**Adjusting biaxial strain in the (010) plane to reach a chosen density in Mg2ZnO3 (Immm)**

This search looks for the biaxial strain in the (010) plane at which Mg2ZnO3 (Immm) reaches a density of 4.827 g/cm³, within 0.007 g/cm³. I ran the calculations with PBEsol in VASP. My runs are restricted to a fixed set of settings, namely -2.4, -1.6, -0.8 and 0 %.

The first run, at -2.4 %, gave 4.869 g/cm³. The value so far is too high. Since stretching a crystal usually lowers its density, I moved to -1.6 %, which gave 4.824 g/cm³. The result lies within the tolerance of the target, so no further runs are needed. The exact target of 4.827 g/cm³ corresponds to roughly -1.653 %, interpolated between the runs.